The target was a density of 2.887 g/cm³ for KNO3 (R3m), within 0.040 g/cm³, reached by varying the pressure. The calculations used PET-MAD-S 1.6+D3(BJ) in UPET. Runs were possible only at 0, 4, 8 and 16 GPa.

A first calculation at 0 GPa returned 2.330 g/cm³. The value so far was too low. Since pressure raises the density, the next run used 8 GPa, which gave 2.901 g/cm³. The tolerance was met at this point, and the search for 2.887 g/cm³ was complete.